The question is which of 11 aluminium-doped crystals has a maximum gap near the Fermi level of 0.608 eV, within 0.100 eV. The maximum gap near the Fermi level is calculated for one candidate at a time with PBEsol in the unnamed code.

From earlier calculations, the distance to the site's neighbours of the candidates is as follows.

| candidate | crystal structure | defect | mean distance to neighbours (Å) |
|---|---|---|---|
| SiGeO4 | C222_1 | Al-doped, cell of 24 atoms | 1.75 |
| ScGa2InO6 | R3 | Al-doped, cell of 40 atoms | 1.98 |
| Ga4In2As3P3 | P1 | Al-doped, cell of 36 atoms | 2.43 |
| HfPbO3 | R3c | Al-doped, cell of 30 atoms | 2.01 |
| Mg5Zn2O7 | C2/m | Al-doped, cell of 42 atoms | 1.98 |
| Pb3O4 | Pbam | Al-doped, cell of 28 atoms | 2.00 |
| MgZn4O5 | C2/m | Al-doped, cell of 30 atoms | 1.97 |
| IrSnSe | P2_1/c | Al-doped, cell of 36 atoms | 2.62 |
| Si5GeN8 | I-4 | Al-doped, cell of 56 atoms | 1.88 |
| TiSiC2 | R3m | Al-doped, cell of 28 atoms | 2.04 |
| ZrSiC2 | R3m | Al-doped, cell of 28 atoms | 2.11 |

Among aluminium-doped crystals, a larger distance to the site's neighbours has mostly gone with a smaller maximum gap near the Fermi level in earlier results, and the choice is made accordingly. For Al-doped IrSnSe, the first candidate, the calculation gives 0.479 eV. Too low a result calls for a smaller distance to the site's neighbours. The candidate Al-doped Ga4In2As3P3, at 2.43 Å, gives 0.683 eV. The crystal sought has thereby been found, after two runs in total.